## Screening crystals of four elements for a given mean nearest-neighbour distance

The task is to pick out, from 11 crystals of four elements, a crystal whose mean nearest-neighbour distance is 2.4717 Å within 0.0400 Å. Candidates are run one after another with PET-OMat-S in UPET 0.3.1.

Candidates with their known mean atomic mass:

| candidate | mean atomic mass (u) |
|---|---|
| Hf3Co3Si2Ge (P-6) | 93.5 |
| Ga4In2AsN5 (Cm) | 54.5 |
| SiGe2SnO8 (Cmm2) | 35.0 |
| CeFeNiSi (Cmcm) | 70.7 |
| HfTi3AlN3 (P-3m1) | 48.9 |
| Cs2MnNiI6 (P-3m1) | 114.1 |
| Sn2Pb3Te3Se2 (I4mm) | 140.0 |
| SnPb2SeS2 (I4mm) | 112.7 |
| ZrHfTi2Si4 (Pmmm) | 59.7 |
| ZnAl4As4Se (R3m) | 55.2 |
| Ba2ZrTiO6 (P4mm) | 51.0 |

In earlier results for crystals of four elements, a larger mean nearest-neighbour distance was mostly found together with a higher mean atomic mass. This steers the choice. First candidate: Ga4In2AsN5, mean nearest-neighbour distance 2.0490 Å. Too low, so next a crystal with a higher mean atomic mass: Hf3Co3Si2Ge (mean atomic mass 93.5 u), which gives 2.5142 Å. The value is too high, so the next pick has a lower mean atomic mass. CeFeNiSi, with 70.7 u, gives 2.4729 Å. Match found: this is the crystal that was looked for. Search closed.